Crystals of space group Cm: locating a crystal with a prescribed band gap

Among 15 crystals of space group Cm, the aim was to find one with a band gap of 4.720 eV within 0.200 eV. The band gap was calculated for one candidate at a time with HSE06 in VASP. These calculations were performed on structures previously relaxed with r2SCAN.

The following table gives the mean atomic mass of each candidate, which was available beforehand.

| candidate | mean atomic mass (u) |
|---|---|
| Al5SbAs3P | 51 |
| Ba4Y2ScInSe10 | 93 |
| Ba4Y2ScGaSe10 | 91 |
| LuScC3N6 | 31 |
| Sn2Pb3Se3S2 | 116 |
| Si2GeO6 | 25 |
| BeCu2SiSeS3 | 42 |
| GaIn4Sb3As2 | 104 |
| Hg3SeS2 | 124 |
| TaNb2VO10 | 41 |
| AlGa4Sb5 | 91 |
| Ba4Y2ScAlSe10 | 88 |
| YGaIn4N6 | 58 |
| LaLu5ScAlO12 | 64 |
| Ga2SiGeO7 | 32 |

Earlier results for crystals of space group Cm had shown a tendency for those with a higher mean atomic mass to have a smaller band gap, and the search made use of this.

1. A first calculation for BeCu2SiSeS3 yielded a band gap of 2.396 eV.
2. The next candidate, Si2GeO6, was chosen for its lower mean atomic mass of 25 u, because the previous value was too low. It gave 6.286 eV.
3. The straight line through the previous two results reached the target at a mean atomic mass of about 32 u. Among those left, Ga2SiGeO7 was nearest, at 32 u, and its result was 4.759 eV.

With this result, the crystal that was looked for had been found.